For Sr2I2O (Ibam), the formation energy should reach −2.250 eV/atom, give or take 0.002 eV/atom. The setting varied is the share of Sr replaced by Ba, and each run uses PBE in Quantum ESPRESSO 7.5. Runs are available only at the following settings: 0, 25, 50, 75 and 100 %.

At 75 %, the starting point, the result is −2.271 eV/atom. The result falls short of the target. A second run at 100 % is needed to see which way to go, and it gives −2.284 eV/atom.

A linear estimate from the last two runs points to about 35 %. The run is made at 25 %, the nearest available setting, and yields −2.251 eV/atom. That is within the tolerance of the target, so the search ends after three runs in total.